Here I look among 12 crystals that contain cobalt for one with a maximum lasting d-shell moment of 0.71 μB within 0.09 μB, calculating each candidate in turn with PBEsol+DMFT in w2dynamics. I took the crystal structures from earlier relaxations with PBEsol. DMFT describes the paramagnet at 600 K. For each candidate I already know the maximum instantaneous d-shell moment from earlier calculations:

| candidate | max. instantaneous moment of a d shell (μB) |
|---|---|
| Ti3CoS6 (R-3) | 1.5 |
| CoNi (WC type) | 1.6 |
| Co3Ni5 (P2/m) | 1.7 |
| CoW (Pmma) | 1.5 |
| FeCo3Si2 (P3m1) | 1.7 |
| CoCuPdPt (Pmmm) | 2.0 |
| Li2CdCo6Si3 (Cmmm) | 1.3 |
| Co4Ni (Immm) | 1.6 |
| CoNi3Ag4 (R3m) | 1.9 |
| Al2InFe3Co6 (Immm) | 2.8 |
| Mn2CoPt (P4/mmm) | 2.9 |
| Co7Pt (Fm-3m) | 1.7 |

Among crystals that contain cobalt, a larger maximum instantaneous d-shell moment has mostly gone with a larger maximum lasting d-shell moment in earlier results, and this guides my choice.

The first candidate is Mn2CoPt. Its maximum lasting d-shell moment is 2.31 μB.

To bring the value down I need a smaller maximum instantaneous d-shell moment, so I calculate CoNi3Ag4 (1.9 μB) and find 1.61 μB.

The value is too high, so the next candidate is Li2CdCo6Si3, with a smaller maximum instantaneous d-shell moment of 1.3 μB. It yields 0.16 μB.

The result is below the target. Next I try Co3Ni5, whose maximum instantaneous d-shell moment is larger (1.7 μB), and obtain 1.09 μB.

Too high. I move to a smaller maximum instantaneous d-shell moment and choose Ti3CoS6 (1.5 μB), which gives 0.66 μB.

With this I have found the crystal for the target of 0.71 μB after five runs.